### Which biaxial strain in the (0001) plane gives Al2Se3 (R3) the effective hole mass I want

This page records a search for the biaxial strain in the (0001) plane that brings the effective hole mass of Al2Se3 (R3) to 1.39 mₑ (tolerance 0.01 mₑ), using r2SCAN in VASP. The only settings available for runs are 0, +0.75, +1.5 and +2.25 %.

Starting at 0 %, I get 1.26 mₑ.

The next run uses +0.75 % and gives 1.32 mₑ. I chose it because the first run, made at the extreme setting, gave a result that was too low, so only settings on one side were left.

By a straight line through the two latest results the target lies at about +1.62 %. At +1.5 %, the closest available, I get 1.39 mₑ.

That is close enough to 1.39 mₑ, so I ended the search here.